The minimum direct gap of SiO2 (P3_221) as a function of biaxial strain in the (0001) plane

For SiO2 (P3_221), we seek the biaxial strain in the (0001) plane that brings the minimum direct gap to 10.101 eV, allowing a deviation of 0.004 eV. The values come from GPAW calculations with GLLB-SC. Relaxation of the crystal structures had been carried out with PBEsol before the present calculations. Calculations are available at -4.5, -3, -1.5 and 0 % and at no other settings.

The first run, at 0 %, gives 10.036 eV. The first run was placed at one end of the range of settings, and its result came out too low. Only settings on one side are left to try, so the search moves to -1.5 %, which gives 10.074 eV.

Drawing a straight line through the two latest points, one expects the target at roughly -2.6 %. At -3 %, the nearest setting available, the calculation gives 10.099 eV. Since this falls within the tolerance, the search is complete.

For reference, the table below lists every run in the sequence in which it was made.

```
strain (%)  minimum direct gap (eV)
0                            10.036
-1.5                         10.074
-3                           10.099
```